The question is at which strain along [010] under uniaxial stress the transverse strain of CoCuAg2 (Ama2) reaches -0.740 %, within 0.070 %. Calculations with EAM in LAMMPS answer it. Runs are available only at -2, -1, +1 and +2 %.

Run one is at -2 % and gives 0.767 %. The last result was too high. The next setting was chosen on the side indicated by a known effect. That effect is that a crystal that is stretched in one direction usually shrinks across it. With -1 %, the value is 0.377 %. A linear estimate from the last two runs puts the target near +1.9 %. The closest setting is +2 %, which gives -0.722 %. The search finished after three runs. The last result is within the tolerance.

Below is a table of all runs from this description, listed in order of execution.

```
strain (%)  transverse strain (%)
-2                          0.767
-1                          0.377
2                          -0.722
```